# Adjustment of pressure to obtain a given density in Y4SiO8 (C2/m)

The aim is to find the pressure for which Y4SiO8 (C2/m) has a density of 4.837 g/cm³, to within 0.009 g/cm³. Calculations with r2SCAN, carried out in VASP 6.6.1, serve this purpose. For this purpose, computations are limited to the values 0, 1.5, 3 and 6 GPa.

The first run, at 0 GPa, gives 4.784 g/cm³.

The result so far is too low. The relation that pressure raises the density determines the side on which the search continues, and the calculation at 3 GPa yields 4.879 g/cm³.

A linear estimate based on the last two results places the target near 1.7 GPa. The run is therefore made at 1.5 GPa, the closest available setting, and yields 4.832 g/cm³.

This value lies within the tolerance, and the search concludes.